Goal: the pressure at which the minimum direct gap of BaTi2PbO6 (Amm2) reaches 2.606 eV, within 0.030 eV. Calculations with r2SCAN in VASP 6.6.1 answer this. Runs are possible only at 0, 5, 10 and 20 GPa.

The first run, at 0 GPa, gives 2.848 eV. Since the first run, at an extreme setting, came out too high, settings on only one side are left. Next: 5 GPa, giving 2.596 eV. The target, 2.606 eV, is met within tolerance. Search complete. An interpolation between the runs gives about 4.80 GPa for exactly 2.606 eV.